The task is to find the biaxial strain in the (001) plane at which HfSnO4 (Cmmm) has a minimum direct gap of 1.97 eV, to within 0.01 eV. The calculations use WC in Elk 10.4.9. The crystal structures were relaxed beforehand with PBE, a different method from the one used for the values here. Keep in mind that runs exist only for 0, +1, +2 and +3 %, so the answer must be one of these settings.

A first calculation at 0 % yields 2.05 eV. The search began at one boundary of the settings, where the value proved too high. Moving to the only side left, it tries +2 % and finds 1.89 eV. A linear estimate from the last two results puts the target near +1.0 %. We run the closest available setting, +1 %, and obtain 1.97 eV. This is close enough to 1.97 eV to stop, after three runs in total.